### Control of density in SiSn (Cm) by biaxial strain in the (001) plane

For SiSn (Cm), the biaxial strain in the (001) plane is varied until the calculated density equals 4.274 g/cm³ within 0.004 g/cm³. All runs use PBEsol in VASP 6.6.1. Calculations are available only at the following settings: -1.5, -1, -0.5 and 0 %.

The search begins at 0 %, which gives 4.190 g/cm³. At this stage the result is too low. It is known that stretching a crystal usually lowers its density. The search therefore moves to −0.5 %, where the value is 4.219 g/cm³. The linear estimate based on the last two runs is approximately −1.45 %. The closest setting that can be used is −1.5 %, and it yields 4.275 g/cm³. The result is close enough to the target, and the search stops after three runs.